The question considered is which strain along the line at right angles to a shortest lattice vector under uniaxial stress brings the minimum direct gap of MoS2 (single layer) to 1.651 eV, with a tolerance of 0.007 eV. It is answered by PW91 calculations in FLEUR. The geometries used here were obtained from an earlier relaxation with PBE. The search is restricted to the computed settings, namely -1.6, -0.8, 0, +0.8 and +1.6 %.

A first calculation at −0.8 % gives 1.714 eV.

Being too high, the result calls for a second run. With no direction known from one run, +0.8 % is chosen, giving 1.647 eV.

The search therefore ends, having required two runs in total.

Between the calculated points, the value of 1.651 eV itself corresponds to approximately +0.704 %.